### Which of the crystals of space group P3m1 that contain carbon has the wanted density

Using r2SCAN in the unnamed code, we calculate the density of 9 crystals of space group P3m1 that contain carbon one at a time until one lies within 0.30 g/cm³ of 8.74 g/cm³. The mean atomic mass of every candidate is already known and is listed below.

```
candidate   mean atomic mass (u)
NbSi3Ge2C2                    43
WSiC2                         59
SiC7                          14
NbWCN                         76
Nb2V2CN3                      43
Ge3Pb2C                      107
TaWMoC3                       83
Si2C                          23
Ti3Nb3C4                      47
```

Earlier results for crystals of space group P3m1 that contain carbon suggest a rule. Those with a higher mean atomic mass mostly show a higher density, and this steers the choice.

For Ti3Nb3C4, the first candidate, the calculation gives 6.09 g/cm³. This is too low, so the next candidate has a higher mean atomic mass: NbWCN, with 76 u. It gives 11.75 g/cm³. Drawing a straight line through the last two results gives a mean atomic mass of about 61 u for the target. Next, then, is WSiC2 (59 u), with 8.53 g/cm³. This is the crystal the search was looking for.